Search among 10 films that contain hafnium for a band gap of 4.73 eV (tolerance 0.20 eV). Each candidate run separately, r2SCAN+D3(BJ)-ATM in the unnamed plane-wave code. Mean nearest-neighbour distance for each candidate, from earlier calculations:

```
candidate       crystal structure    film  mean nearest-neighbour distance (Å)
Hf2CN4(10-11)               P-3m1  11.3 Å                                1.709
ScHfTaO6(100)              P4_2nm   7.2 Å                                1.951
HfTiSi3Ge(100)                 C2   8.6 Å                                2.522
HfTaNbC3(110)                I4mm   9.0 Å                                2.160
HfO2(101)                P4_2/nmc  11.7 Å                                2.061
HfN(001)                rock salt  18.2 Å                                2.224
HfAl(11-20)               WC type  10.7 Å                                2.846
SrHfO3(100)                  Pnma  11.6 Å                                2.106
HfSiO4(110)              I4_1/amd  11.6 Å                                1.708
HfTiN2(001)                  Pmmn  15.8 Å                                2.164
```

Guide for the search: in earlier results for films that contain hafnium, band gap mostly falls as mean nearest-neighbour distance rises, a larger mean nearest-neighbour distance going with a smaller band gap.

First candidate: SrHfO3(100). Band gap: 4.24 eV. Below target, so smaller mean nearest-neighbour distance next: HfO2(101), mean nearest-neighbour distance 2.061 Å, gives 4.79 eV. Accepted as the crystal looked for. Total: two runs.